This search sought the biaxial strain in the (001) plane giving GaAg6Bi (Pmm2) a density of 10.338 g/cm³, within 0.010 g/cm³. All runs used PBEsol with SIESTA 5.4.2. Runs were possible only at -2.25, -1.5, -0.75 and 0 %.

The search started at 0 %, which gave 10.232 g/cm³. It is known that stretching a crystal usually lowers its density. Because the current value was too low, −0.75 % was chosen next. It gave 10.300 g/cm³.

A straight line through the two latest runs gave about −1.17 % for the target, so the next run was at −1.5 %, the closest available. It gave 10.365 g/cm³. Results for the neighbouring settings −1.5 % and −0.75 % fell on either side of 10.338 g/cm³, both outside the tolerance, so no setting was found. Interpolating linearly gave about −1.19 %. The closest run was −1.5 %, with 10.365 g/cm³.

Below is the full sequence of runs, given in the order they were performed.

```json
[
  {"strain (%)": 0, "density (g/cm³)": 10.232},
  {"strain (%)": -0.75, "density (g/cm³)": 10.300},
  {"strain (%)": -1.5, "density (g/cm³)": 10.365}
]
```